# ScTaO4 (P-4m2): pressure required for a given volume per atom

The question was at which pressure the volume per atom of ScTaO4 (P-4m2) would be 10.48 Å³, with a tolerance of 0.01 Å³. It was answered by runs with MACE-MPA-0 in MACE. At no setting other than 0, 1.5, 3 and 4.5 GPa was a run possible.

Starting at 0 GPa, the calculation returned 10.77 Å³. The value so far was too high. Since pressure lowers the volume per atom, the next run used 3 GPa, which gave 10.57 Å³. The straight line through the two most recent results crossed the target near 4.4 GPa. At 4.5 GPa, the nearest available setting, the result was 10.48 Å³. With this value inside the tolerance, the search was complete after three runs.